The biaxial strain in the (11-20) plane at which Zn6Hg2SeS7 (P3m1) reaches a target minimum direct gap

The aim is to find the biaxial strain in the (11-20) plane that gives Zn6Hg2SeS7 (P3m1) a minimum direct gap of 1.710 eV, to within 0.009 eV. We run calculations with HSE06@PBE in GPAW to find it. The relaxation of the structures was done beforehand, with PBE. Only the following settings are possible for the runs: -2, -1, 0, +1 and +2 %.

We begin with a run at 0 %. It gives 1.687 eV. The result is too low. One run is not enough to show the direction. So we also run at -1 %, which gives 1.716 eV. So the target of 1.710 eV is met within the tolerance. It took two runs. If we interpolate between the runs, the value would be exactly 1.710 eV at about -0.79 %.